**Finding the share of Se replaced by S that gives ZrHfSe4 (single layer) a chosen mean nearest-neighbour distance**

We want to find the share of Se replaced by S at which ZrHfSe4 (single layer) has a mean nearest-neighbour distance of 2.608 Å, with a tolerance of 0.007 Å. To do this, we run PBE calculations in CP2K at several settings. The available settings are 0, 37.5, 62.5, 75 and 100 %. Any answer therefore has to be one of these values.

A first run at 0 % returns 2.692 Å. We started at the edge of the range of settings. That result was too high, which left only the settings on one side as candidates. Of these, 37.5 % came next, with a result of 2.607 Å. This result meets the target within the tolerance, so we stopped the search at this point. For exactly 2.608 Å, interpolation between the runs points to roughly 37.1 %.